The aim is to find, among 8 crystals with the zinc-blende structure, a crystal whose band gap is within 0.060 eV of 1.292 eV. Each candidate is calculated in turn with LDA (VWN) in FLEUR MaX-R8.1. Structural relaxation was carried out beforehand with LDA.

The known mean atomic mass of the candidates is as follows:

| candidate | mean atomic mass (u) |
|---|---|
| AlP | 28.98 |
| AlN | 20.49 |
| AlSb | 74.37 |
| MgSe | 51.64 |
| AlAs | 50.95 |
| CdSe | 95.69 |
| BP | 20.89 |
| ZnSe | 72.18 |

Since earlier results for crystals with the zinc-blende structure show that a higher mean atomic mass mostly goes with a smaller band gap, the choice follows this trend.

The first candidate, AlSb, gives 1.140 eV.

Since the result is too low, we turn to a lower mean atomic mass and take ZnSe (72.18 u). It gives 1.259 eV.

It is thus the crystal sought, identified after two runs.